Finding the biaxial strain in the (010) plane that gives MgZn3O4 (Amm2) the wanted density

The goal is a density of 4.92 g/cm³ for MgZn3O4 (Amm2), within 0.01 g/cm³. We vary the biaxial strain in the (010) plane and calculate each setting with rigid-ion Morse in LAMMPS 22 Jul 2025. Only -3.6, -2.4, -1.2 and 0 % are available as settings for the runs.

At -1.2 %, the first calculation yields 4.87 g/cm³. With the value too low, we turn to -2.4 %, because stretching a crystal usually lowers its density. This run gives 4.92 g/cm³. This lies within the tolerance, so the search stops here after two runs.